# Which of the hydrogen interstitials in crystals that contain platinum has the defect formation energy we are after?

Among 11 hydrogen interstitials in crystals that contain platinum, we calculate the defect formation energy of one candidate at a time with PBEsol in the unnamed code, looking for one within 0.04 eV of 0.54 eV.

The maximum shift of a host atom of every candidate is known from previous calculations. Here they are:

| candidate | crystal structure | defect | max. shift of a host atom (Å) |
|---|---|---|---|
| Ta8Pt | I4/mmm | H interstitial, cell of 28 atoms | 0.05 |
| MgNbPt2 | P4/mmm | H interstitial, cell of 33 atoms | 0.06 |
| Pt | fcc | H interstitial, cell of 28 atoms | 0.03 |
| Pt2Sn3 | P6_3/mmc | H interstitial, cell of 31 atoms | 0.18 |
| ZnAgPt2 | Pmmm | H interstitial, +1% biaxial strain in the (100) plane, cell of 33 atoms | 0.07 |
| Sc2MnPt9 | P4/mmm | H interstitial, cell of 25 atoms | 0.04 |
| Co2NiPt | Pmmm | H interstitial, cell of 33 atoms | 0.06 |
| NaPt3B | P6/mmm | H interstitial, cell of 31 atoms | 0.10 |
| Pt4Si3Ge | Pm | H interstitial, cell of 33 atoms | 0.23 |
| CoPtSi2 | Pmn2_1 | H interstitial, cell of 33 atoms | 0.14 |
| Ba4Ti2PtO10 | Cmce | H interstitial, cell of 35 atoms | 0.48 |

Past results for hydrogen interstitials in crystals that contain platinum point the way, since a larger maximum shift of a host atom in these crystals has mostly come with a higher defect formation energy.

The first candidate is the H interstitial in Ta8Pt, with a defect formation energy of -0.36 eV. That is too low, so the next pick has a larger maximum shift of a host atom: the H interstitial in Pt4Si3Ge, at 0.23 Å. It gives 1.29 eV. Drawing a straight line through the last two points suggests a maximum shift of a host atom of roughly 0.15 Å. The nearest remaining candidate is the H interstitial in CoPtSi2 (0.14 Å), which gives 0.47 eV. The last two results, joined by a straight line, reach the target at a maximum shift of a host atom of about 0.15 Å. Among the remaining crystals, the H interstitial in Pt2Sn3 is nearest with 0.18 Å, giving 0.80 eV. After four runs, the search comes up empty. Going by the results so far and the rule that guided the search, the crystal we want should have a maximum shift of a host atom between 0.14 Å and 0.18 Å, yet none of the remaining candidates falls in that window. The closest result was that of the H interstitial in CoPtSi2, at 0.47 eV.